Using PET-OMAD-S+D3(BJ) in UPET 0.3.1, we search for the biaxial strain in the (100) plane at which the volume per atom of ZnCdHg2S4 (Amm2) comes to 23.109 Å³, allowing a deviation of 0.050 Å³. Our calculations admit no settings other than 0, +1.5, +3 and +4.5 %.

At 0 %, the starting point, the calculation yields 22.811 Å³. So far the value is too low. Given that stretching a crystal usually gives it more volume, the search turns to +3 %, where the calculation yields 23.448 Å³. A straight line through the last two runs reaches the target at about +1.4 %. The nearest available setting is +1.5 %, and it gives 23.119 Å³. This lies within the tolerance, and the search ends after three runs.